The volume per atom of HgBr2 (Cmc2_1) should come to 26.31 Å³, within 0.10 Å³. The question is which pressure achieves this, and SevenNet-l3i5+D3(BJ) calculations in SevenNet 0.13.0 settle it. Runs were possible at a fixed set of values, namely 0, 1.5, 3 and 4.5 GPa.

We start at 0 GPa. The result is 31.76 Å³. A known effect guides the next step: pressure lowers the volume per atom. The value so far is too high. So the search moves to 3 GPa. That run gives 26.69 Å³.

The last step went the right way, but not far enough. The next run goes further, to 4.5 GPa, and gives 25.95 Å³. No setting hits the target. The results for 3 GPa and 4.5 GPa, two neighbouring settings, bracket 26.31 Å³. Both miss by more than the tolerance. The nearest is 4.5 GPa, which gives 25.95 Å³. Drawing a straight line between the two results puts the target at roughly 3.8 GPa.